Calculations at the PBE level in VASP 6.6.1 are used here to find at which biaxial strain in the (001) plane the density of AlCoNi (Cm) equals 6.797 g/cm³, within 0.010 g/cm³. Runs are possible only at the following settings: -2, -1, 0, +1 and +2 %.

The search begins at +2 %, which gives 6.726 g/cm³. At present the value is too low. Physics tells us that stretching a crystal usually lowers its density, so 0 % comes next. Its result is 6.874 g/cm³.

The linear estimate through the last two points is about +1.0 %. At +1 %, the nearest setting available, the result is 6.802 g/cm³. This lies within the tolerance, so the search ends here.